We have 15 crystals that contain vanadium, and we want the one whose density of states near the Fermi level comes to 0.46 states/eV per atom, give or take 0.03 states/eV per atom. Each candidate gets its own PBEsol calculation in ABINIT. The geometry of each crystal comes from an earlier relaxation with PBE.

The table below gives the mean atomic mass of each candidate, which we know in advance.

```
candidate	structure	mean atomic mass (u)
Hf2VWSi4	Pmmm	88.0
VCoNiSi6	I4mm	37.5
V3Pt	Pm-3n	87.0
TiVSi4	F222	35.2
VN	rock salt	32.5
VWC2	P-6m2	64.7
Ti3VSi3Ge	Pm	43.9
HfVN2	Pmmn	64.4
Hf2VMoSi4	Pmmm	77.0
NbVC2	P-6m2	42.0
ZrVC2	R-3m	41.5
TiVMnCo	P4mm	53.2
VB	Cmcm	30.9
TiVC2	R-3m	30.7
TaNb2VC2	Cm	73.6
```

To choose the next candidate, we lean on earlier results for crystals that contain vanadium, which show that those with a higher mean atomic mass mostly have a higher density of states near the Fermi level. We start with VCoNiSi6, and its density of states near the Fermi level comes out as 0.32 states/eV per atom. As the result falls short of the target, NbVC2, with a higher mean atomic mass of 42.0 u, is calculated next and gives 0.59 states/eV per atom. From the last two results, a straight line says we need a mean atomic mass of roughly 39.8 u. Among the remaining crystals, ZrVC2 is nearest with 41.5 u. Its result is 0.45 states/eV per atom. This result is close enough to 0.46 states/eV per atom, which makes it the crystal we were after.